The aim is to find the pressure at which Fe2NiRu (P4/mmm) has a mean nearest-neighbour distance of 2.4512 Å to within 0.0050 Å. Each run is a PBE calculation in the unnamed code. The accessible settings are limited to 0, 5, 10, 15 and 20 GPa.

The search begins at 0 GPa, with a result of 2.5084 Å. The value so far is too high. Since pressure usually brings the atoms closer together, the next run uses 5 GPa, which gives 2.4751 Å. A straight line through the two latest results crosses the target at roughly 8.6 GPa. With 10 GPa as the nearest available setting, the run gives 2.4516 Å. This meets the target within the tolerance, which ends the search.